### Target minimum direct gap for ScTlSe2 (R-3m): a search over strain along [0001] under uniaxial stress

At which strain along [0001] under uniaxial stress does the minimum direct gap of ScTlSe2 (R-3m) reach 0.86 eV, within 0.02 eV? I answer this with PBE calculations in FLEUR. The crystal structures were relaxed beforehand with PBEsol. Runs are available at -3.6, -2.4, -1.2 and 0 % and at no other settings.

My first run is at 0 %. It gives 0.97 eV. My first run used the setting at one end of the range, and its result came out too high. That leaves only settings on one side, so I ran −1.2 % next, which gives 0.85 eV. It matches the target of 0.86 eV within the tolerance. Search complete.